The question is at which share of Pb replaced by Hg the density of states near the Fermi level of SnPb3 (C2/m) reaches 0.437 states/eV per atom, to within 0.006 states/eV per atom. Calculations with the unnamed plane-wave code at the PBEsol level are used to answer it. Calculations are, however, available only at 0, 33.3, 66.7 and 100 %, so the answer must be drawn from these settings alone.

A first calculation at 0 % produces 0.517 states/eV per atom.

At the extreme setting tried first, the value came out too high. This leaves only the settings on one side of it, and of these 66.7 % is the next to be tried, yielding 0.436 states/eV per atom.

The result lies within the tolerance, so no further runs are needed.

By interpolation, the setting that gives precisely 0.437 states/eV per atom is about 65.9 %.